**A search over crystals of space group P6_3/mmc for a set formation energy**

Which crystal has a formation energy of −1.3226 eV/atom, within 0.0700 eV/atom? There are 14 crystals of space group P6_3/mmc to choose from. We calculate the formation energy for one at a time, with PBEsol in VASP 6.6.1.

We start from the mean atomic mass, which is known for all candidates:

| candidate | mean atomic mass (u) |
|---|---|
| AlMo4C3 | 56 |
| Ni2AuSn3 | 112 |
| V4AlC3 | 33 |
| NbN | 53 |
| GaAgO2 | 52 |
| La3Ag | 131 |
| PdRuGe | 93 |
| CuAg2Sn3 | 106 |
| KHgSb | 120 |
| BaTaS3 | 83 |
| Ti2AlSn | 60 |
| LiCuF2 | 27 |
| BaRuO3 | 57 |
| Na2SnPb | 93 |

To choose, we look at earlier results for crystals of space group P6_3/mmc. There, a higher formation energy mostly goes with a higher mean atomic mass.

The first candidate is CuAg2Sn3. Its formation energy comes out as −0.0287 eV/atom. We are too high. A crystal with a lower mean atomic mass should help. GaAgO2 has 52 u and gives −1.3277 eV/atom. The search ends here, since this crystal is the one we looked for.